## Search over strain along [110] under uniaxial stress for a target volume per atom of NaLaTi2O6 (P4/mmm)

The aim is to find the strain along [110] under uniaxial stress at which NaLaTi2O6 (P4/mmm) has a volume per atom of 11.43 Å³, within 0.01 Å³. Each run is a PET-OMAD-S+D3(BJ) calculation in UPET. The choice of setting is restricted to -1.6, -0.8, 0, +0.8 and +1.6 %.

A first calculation at 0 % yields 11.39 Å³.
Stretching a crystal usually gives it more volume. With the value too low, +1.6 % is the next setting, and it yields 11.48 Å³.
A straight line through the last two runs reaches the target at about +0.71 %. The nearest available setting is +0.8 %, which gives 11.43 Å³.
That meets the target of 11.43 Å³. Search complete.

For reference, the runs described so far, in the order they were made:

| strain (%) | volume per atom (Å³) |
|---|---|
| 0 | 11.39 |
| 1.6 | 11.48 |
| 0.8 | 11.43 |